Identifying point defects in crystals that contain carbon with a target change in volume per atom

Which of 10 point defects in crystals that contain carbon has a change in volume per atom of 1.59 %, within 0.10 %? To answer this, the change in volume per atom is calculated candidate by candidate at the optB88-vdW level using CP2K 2026.2. The candidates are listed below together with their distance to the site's neighbours, as obtained in earlier calculations.

| candidate | crystal structure | defect | mean distance to neighbours (Å) |
|---|---|---|---|
| TaMo2C3 | P-6m2 | 4.17% S | 2.374 |
| GeSn6C5 | P3m1 | 16.7% Ga | 2.108 |
| SnC | wurtzite | Sb-doped, cell of 36 atoms | 2.240 |
| ZrHf2CN2 | I4mm | 25% Ti | 2.258 |
| HfTaC2 | R-3m | 25% Sc | 2.288 |
| Zr2CN | R-3m | 14.3% B | 2.349 |
| Si9GeC2 | Cm | Al-doped, cell of 24 atoms | 1.976 |
| Ti2NbCN2 | Imm2 | 10% P | 2.368 |
| Hf3TiC4 | Cmmm | 16.7% Nb | 2.288 |
| Nb2AlMo2C3 | P6_3/mmc | 25% W | 2.097 |

The choice of candidates is guided by the observation, from earlier results for point defects in crystals that contain carbon, that a larger distance to the site's neighbours tends to coincide with a larger change in volume per atom.

The initial calculation, for Al-doped Si9GeC2, returns a change in volume per atom of 0.41 %. As this falls short of the target, a crystal with a larger distance to the site's neighbours is chosen next: Nb2AlMo2C3 with 25% W, with 2.097 Å, which gives −0.12 %. Nb2AlMo2C3 with 25% W does not follow the expected trend, as its result lies further from the target. Evidently the distance to the site's neighbours is not decisive on its own, and further candidates are calculated. Since the result lies below the target, the next candidate should have a larger distance to the site's neighbours. The choice is ZrHf2CN2 with 25% Ti (2.258 Å), giving −2.22 %. The calculation for ZrHf2CN2 with 25% Ti runs against the rule of thumb, moving away from the target, so the distance to the site's neighbours cannot be the only guide. We continue with the remaining candidates. Since the result lies below the target, the next candidate should have a larger distance to the site's neighbours. The choice is TaMo2C3 with 4.17% S (2.374 Å), giving 1.53 %. The result agrees with 1.59 % within the tolerance, so this crystal is the one sought.